# Crystals that contain nickel screened for a target density

From a set of 13 crystals that contain nickel, a crystal with a density of 9.884 g/cm³ (tolerance 0.200 g/cm³) is sought. The calculations are carried out with PBEsol in VASP 6.6.1, for one candidate at a time. The table below gives the known mean atomic mass for every candidate.

| candidate | structure | mean atomic mass (u) |
|---|---|---|
| Fe3Co2Ni7 | Pmm2 | 58.02 |
| LiNi2Si | P6_3/mmc | 38.10 |
| Fe3Ni2 | C2/m | 56.98 |
| Al3NiAgIr | P4mm | 73.29 |
| NbNiRuSi2 | I-4m2 | 61.77 |
| Ni2CuAg | Heusler | 72.20 |
| Ni2Pt2RhRu | C2 | 118.59 |
| Al3Ni | C2/m | 34.91 |
| FeNiB | Ima2 | 41.78 |
| MgFe4NiO8 | F-43m | 31.03 |
| MnNiRhSn | F-43m | 83.81 |
| CrNi5 | Cmmm | 57.58 |
| ZrNiSi2 | P4mm | 51.52 |

In earlier results for crystals that contain nickel, those with a higher mean atomic mass have, for the most part, a higher density. The selection of candidates takes this into account.

The search begins with Al3NiAgIr, for which the calculated density is 8.884 g/cm³.

Too low. The search turns to MnNiRhSn, whose mean atomic mass of 83.81 u is higher, and finds 9.782 g/cm³.

With this result inside the tolerance, the crystal sought has been found after two runs.